We have 13 crystals that contain tungsten. We want one with a Fermi velocity of 7.9 ×10⁵ m/s, give or take 0.2 ×10⁵ m/s. Each candidate is calculated separately with LDA in ABINIT.

Before starting, look at the mean atomic mass. The table gives it for all candidates.

```
candidate     structure  mean atomic mass (u)
WSi             WC type                   106
VWN2              P-6m2                    66
WB              WC type                    97
TiWN2             P-6m2                    65
VWSi       half-Heusler                    88
WN              WC type                    99
WN            NiAs type                    99
TaW3               Cmmm                   183
WP              WC type                   107
ZrWC2             P-6m2                    75
WGe2             I4/mmm                   110
WP2              I4/mmm                    82
NbWMo2          Heusler                   117
```

The mean atomic mass is a good guide here. For crystals that contain tungsten, earlier results show that a higher mean atomic mass mostly means a higher Fermi velocity. We choose candidates with this in mind.

The first candidate is VWSi. Its Fermi velocity comes out as 2.9 ×10⁵ m/s. The value lies below the target. The next candidate should have a higher mean atomic mass. TaW3 has 183 u, and it gives 7.9 ×10⁵ m/s. Here we have found the crystal we were looking for. No more candidates need checking.